At what share of Hf replaced by Zr does HfSe3 (P2_1/m) have a volume per atom of 23.78 Å³, to within 0.02 Å³? I find out with calculations in the unnamed plane-wave code, using r2SCAN+D3(BJ). The available settings are limited to 0, 25, 50, 75 and 100 %. No other settings can be run.

The first run, at 100 %, gives 23.98 Å³. I began at an extreme setting, and the value came out too high. That leaves the settings on a single side, and of these I take 75 % next. The result is 23.87 Å³.

A straight line through the last two runs reaches the target at about 55 %. The nearest setting available is 50 %, which gives 23.77 Å³. With this value inside the tolerance, the search is complete after three runs.